**Matching a set formation energy within a group of crystals of four elements**

This search covers 10 crystals of four elements. The goal is a formation energy of −1.18 eV/atom, within 0.08 eV/atom. Candidates are calculated one at a time with PBEsol in VASP. The table below lists the mean nearest-neighbour distance of each candidate from earlier calculations.

| candidate | mean nearest-neighbour distance (Å) |
|---|---|
| AlGaSbAs (Pmm2) | 2.526 |
| SnPb3Te3Se (P4/mmm) | 3.106 |
| HgPb5TeSe5 (P3m1) | 2.919 |
| SiGeSnN4 (Pm) | 1.815 |
| RbK3Ta4O12 (C2) | 2.067 |
| Sc2NiBiO6 (R3) | 2.027 |
| TiCu2HgS4 (I-42m) | 2.308 |
| InCoNi2Sb (P3m1) | 2.471 |
| Na2HgGeO4 (Pmm2) | 2.095 |
| ScGaBi2O6 (R-3) | 2.083 |

The choice is guided by earlier results for crystals of four elements. In those, the mean nearest-neighbour distance and the formation energy mostly increase together. A larger mean nearest-neighbour distance therefore points to a higher formation energy. First comes AlGaSbAs. The calculated formation energy is −0.21 eV/atom. Too high. We move to a smaller mean nearest-neighbour distance and choose Na2HgGeO4 (2.095 Å). The result is −1.20 eV/atom. The result is close enough to the target. This crystal is the answer.